## Finding the biaxial strain in the (0001) plane at which InAs (wurtzite) attains a target mean nearest-neighbour distance

The question here is at which biaxial strain in the (0001) plane the mean nearest-neighbour distance of InAs (wurtzite) reaches 2.6349 Å, within 0.0020 Å. I answered it with PBEsol calculations in VASP. I could run the calculations only at the following settings: -2, -1, 0, +1 and +2 %.

The starting point was -2 %, where the value came out as 2.6066 Å. The last result was too low, and because stretching a crystal usually moves its atoms apart, the following run used 0 %. It returned 2.6357 Å. With this value inside the tolerance, I ended the search, having made two runs. Between the runs, the value of 2.6349 Å would be met exactly at roughly -0.05 %.